# Targeting a given transverse speed of sound within crystals of space group P-42m

Which of 11 crystals of space group P-42m reaches a transverse speed of sound of 3.5 km/s, to within 0.1 km/s? Candidates are calculated in turn with PBEsol in VASP.

The table gives the known mean atomic mass of every candidate.

| candidate | mean atomic mass (u) |
|---|---|
| Zn4Te2SeS | 78.5 |
| Hg4TeSe2S | 140.0 |
| Si5Ge2C | 37.2 |
| Al2GaInN4 | 36.8 |
| Al2HgTe4 | 109.3 |
| In4SbAs2P | 95.2 |
| Zn2CdHgTe4 | 119.3 |
| Al2GaInP4 | 45.3 |
| Al4AsPN2 | 30.2 |
| ScAl2GaN4 | 28.1 |
| Li2HgI4 | 103.2 |

Within crystals of space group P-42m, those with a higher mean atomic mass have mostly shown a lower transverse speed of sound in earlier results, and the selection follows this rule.

Calculation starts with Hg4TeSe2S, whose transverse speed of sound comes out at 1.3 km/s.

The next candidate, Zn4Te2SeS, has a lower mean atomic mass of 78.5 u, chosen because the last result was too low. Its result is 2.2 km/s.

A value that is too low calls for a lower mean atomic mass, so Si5Ge2C, whose mean atomic mass is 37.2 u, is calculated next, giving 4.3 km/s.

A straight line through the last two results puts the target at a mean atomic mass of about 52.9 u. Of the remaining candidates, Al2GaInP4 comes nearest with 45.3 u and gives 3.5 km/s.

With this result the crystal sought is found, and no further candidates are examined.